**Search over biaxial strain in the (001) plane for a prescribed in-plane stress of PdPt4 (C2/m)**

To identify the biaxial strain in the (001) plane giving an in-plane stress of 1.605 GPa (tolerance 0.200 GPa) for PdPt4 (C2/m), we performed MACE-MPA-0 calculations in MACE at several settings. Runs are available at -1, -0.5, +0.5 and +1 % and at no other settings.

A calculation at +0.5 % gives a value of 1.038 GPa. The current value is too low. As more stretching needs more tensile stress, the appropriate next setting is +1 %, and this yields 2.012 GPa. Neither +0.5 % nor +1 %, which are neighbours among the available settings, gives a result within the tolerance, although the target of 1.605 GPa lies between the two. The closer is +1 %, at 2.012 GPa. A straight-line estimate between the two results places the target at approximately +0.79 %.